Dependence of the density of BeS (zinc blende) on the share of Be replaced by Cu

The aim here is to find the share of Be replaced by Cu that gives BeS (zinc blende) a density of 3.63 g/cm³ within 0.10 g/cm³. All calculations were done with r2SCAN in the unnamed code. Only 0, 25, 50, 75 and 100 % can be used as settings.

A first run at 25 % results in 2.99 g/cm³. The result falls short of the target, but from one run I cannot tell whether to increase or decrease the setting. A second run at 75 % gives 4.13 g/cm³. Drawing a straight line through the two most recent results puts the target at roughly 53 %. The nearest setting I can use is 50 %. It gives 3.60 g/cm³. The value is within the tolerance, so the search was complete after three runs.